A search was made for the pressure at which the minimum direct gap of CF4 (C2/c) equals 14.03 eV to within 0.06 eV, using r2SCAN0 as implemented in the unnamed plane-wave code. The atomic positions and cell shapes had been optimized beforehand with HSE06+D3. Calculations are available only at 0, 2, 4 and 8 GPa, so the search is confined to these settings.

At 0 GPa, the initial run yields 13.25 eV. With the first run placed at one end of the range of settings and its result too low, the remaining candidates all lay on one side, and the following run, at 2 GPa, gave 13.72 eV. Drawing a straight line through the last two points suggests a setting of about 3.3 GPa. The calculation at 4 GPa, the nearest possible value, gives 14.01 eV. That result falls within the tolerance, which brought the search to an end.